## Effective hole mass of MoTeS (single layer) as a function of strain along a shortest lattice vector under uniaxial stress

This section finds the strain along a shortest lattice vector under uniaxial stress giving MoTeS (single layer) an effective hole mass of 4.3 mₑ, within 0.2 mₑ, using r2SCAN calculations in the unnamed plane-wave code. The data set contains runs at -2, -1, 0, +1 and +2 % and at no other settings.

Run 1: 0 %, result 3.6 mₑ. This is too low. A single run does not show which direction raises the value, so a second run is made at +1 %. It gives 3.1 mₑ. A straight line through the last two runs reaches the target at about -1.4 %. The nearest available setting is -1 %, which gives 4.4 mₑ. This is within the tolerance, and the search ends.